Here we want to know what biaxial strain in the (0001) plane brings the band gap of MoSeS (P-6m2) to 0.16 eV, within a tolerance of 0.03 eV. Each step is a calculation with vdW-DF-C09 using SIESTA. For this question, the allowed settings are 0, +1, +2 and +3 %. A run at any other setting is not possible.

As a first run, we take 0 %. This gives 0.70 eV. With the first run at the end of the range and its value too high, the settings on one side are all that is left. The run with +2 % gives 0.33 eV. From the last two runs, a linear estimate puts the target at roughly +2.9 %. We take +3 %, the nearest available setting, and obtain 0.16 eV. Since this lies within the tolerance, no further runs are needed.